Task: find, among 10 cadmium vacancies, a crystal whose defect formation energy is 2.110 eV (tolerance 0.100 eV). Method: PET-OMat-S, program: UPET, one candidate per run.

The table gives the outward shift of the neighbours of the candidates, taken from earlier calculations.

| candidate | crystal structure | defect | mean outward shift of neighbours (Å) |
|---|---|---|---|
| Zn3Cd3SeS5 | P3m1 | Cd vacancy (site 2 of 3), cell of 35 atoms | −0.16 |
| YCdPt | I4mm | Cd vacancy, cell of 26 atoms | −0.12 |
| CdO | rock salt | Cd vacancy, cell of 31 atoms | 0.17 |
| Zn2CdS3 | P3m1 | Cd vacancy, cell of 23 atoms | −0.12 |
| CdZnS2 | P3m1 | Cd vacancy (site 3 of 4), cell of 47 atoms | −0.16 |
| In2CdS4 | spinel | Cd vacancy, cell of 27 atoms | 0.00 |
| CdSiSnO5 | C2/c | Cd vacancy, cell of 47 atoms | 0.11 |
| Al8Cd2NiPt | P2/m | Cd vacancy (site 2 of 2), cell of 23 atoms | −0.33 |
| CdPt3 | Cu3Au type | Cd vacancy, cell of 31 atoms | −0.09 |
| Cd5Se4S | Imm2 | Cd vacancy (next to 4 Se), cell of 29 atoms | −0.17 |

For cadmium vacancies, earlier results indicate that the defect formation energy is mostly higher where the outward shift of the neighbours is larger. The choice of candidates follows this trend. For the Cd vacancy in CdSiSnO5, the first candidate, the calculated defect formation energy is 4.922 eV. The value is above the target. The next candidate, the Cd vacancy in Zn3Cd3SeS5, has a smaller outward shift of the neighbours of −0.16 Å and yields 3.410 eV. Since the value exceeds the target, we move to a smaller outward shift of the neighbours and take the Cd vacancy in Al8Cd2NiPt, whose outward shift of the neighbours is −0.33 Å. The result is 0.211 eV. Linear estimate: outward shift of the neighbours about −0.23 Å. Nearest remaining candidate: the Cd vacancy in Cd5Se4S, −0.17 Å. Result: 3.306 eV. The search ends without a match. From the results so far and the rule that guided the search, the wanted crystal should have an outward shift of the neighbours between −0.33 Å and −0.17 Å, but none of the untried candidates falls in that interval. The closest result was that of the Cd vacancy in Cd5Se4S, at 3.306 eV.